At which biaxial strain in the (001) plane does the in-plane stress of CoNi3Si8 (Pmmm) reach 2.6 GPa, within 0.6 GPa? Calculations with r2SCAN in VASP answer this. Calculations are available only at the following settings: -1.5, -0.75, +0.75 and +1.5 %.

A first calculation at -0.75 % yields -2.8 GPa. The value so far is too low. Since more stretching needs more tensile stress, the next setting lies on the side that corrects this, and it is +0.75 %. It gives 2.6 GPa. That is within the tolerance, and the search stops here.